The question is at which biaxial strain in the (0001) plane the density of Si13Ge (R3m) reaches 2.65 g/cm³, within 0.01 g/cm³. We answer it with Tersoff calculations in LAMMPS. The set of possible runs is limited to -2, -1, 0, +1 and +2 %.

So first we try +1 %. That gives 2.53 g/cm³.

The value so far is too low. We know that stretching a crystal usually lowers its density, so the next setting should lie on the side that corrects this. That points to 0 %, which gives 2.57 g/cm³.

Using a straight line through the two latest runs, we'd expect the target at about -2.0 %. We run the nearest setting, -2 %, and get 2.65 g/cm³.

That meets the target of 2.65 g/cm³ within the tolerance. The search took three runs in total.